A crystal with a chosen electron affinity among sheets that contain selenium

Among 13 sheets that contain selenium, we look for a crystal whose electron affinity equals 5.088 eV within 0.070 eV. Each candidate is calculated in turn with LAK in VASP. All crystal structures are relaxed beforehand with PBE+D3(BJ).

For each candidate, the band gap is known from earlier calculations and appears in the table below.

| candidate | form | band gap (eV) |
|---|---|---|
| ZrHfSe2S2 | 2 layers | 1.047 |
| HfSeS | single layer | 1.267 |
| Sb4Se5S | 2 layers | 1.254 |
| ZrSn3Se8 | single layer | 0.735 |
| Mo2Se3S | 2 layers | 1.373 |
| Hf2SnSe3S3 | 2 layers | 0.910 |
| SnSeS | 3 layers | 1.363 |
| GeSn2Se6 | 3 layers | 0.887 |
| HfSe2 | single layer | 1.053 |
| ZrHfSeS3 | 2 layers | 1.255 |
| WSe2 | single layer | 1.838 |
| Bi2TeSe2 | parallel, Se over Te | 1.206 |
| GeSeS | 2 layers | 0.361 |

For sheets that contain selenium, earlier results link a larger band gap to a smaller electron affinity in most cases, which directs the search.

1. A first calculation for Mo2Se3S gives 4.220 eV.
2. Since the result is too low, the next candidate has a smaller band gap. For Hf2SnSe3S3 (0.910 eV), we obtain 5.386 eV.
3. The last two results place the target at a band gap of about 1.028 eV on a straight line. Nearest among the remaining crystals is ZrHfSe2S2 (1.047 eV), which gave 5.096 eV.

The result identifies this crystal as the one sought.